The question here is the strain along [001] under uniaxial stress at which the band gap of YBi2ClO4 (P4/mmm) comes to 1.09 eV, within 0.01 eV. It is answered by calculations with PBEsol in SIESTA 5.4.2. Calculations can be done at 0, +0.75, +1.5 and +2.25 % and at no other setting.

At +1.5 %, the first run gives 1.13 eV.

Too high as it stands, the result leaves the direction open, so a second run is made at 0 %, giving 1.06 eV.

A linear estimate from the last two runs puts the target at about +0.64 %. The nearest available setting, +0.75 %, gives 1.09 eV.

The result lies close enough to 1.09 eV, so the search stops after three runs.